# Search over thickness of a film with (10-10) faces for a chosen net spin moment per atom of CrTe (NiAs type)

The question here is which thickness of a film with (10-10) faces brings the net spin moment per atom of CrTe (NiAs type) to 1.999 μB, within 0.006 μB. I ran revPBE in SIESTA to find it. The crystal structures were relaxed beforehand with PBEsol, not with the method used here. The available runs cover 3.5, 7, 10.5 and 14 Å and nothing in between.

At 7 Å the result is 1.961 μB. The result lies below the target. I do not yet know which way to go, so I try 10.5 Å, which gives 1.881 μB. The last step went the wrong way, so I try 3.5 Å, on the other side. It gives 1.996 μB. That is close enough, so no further runs were needed.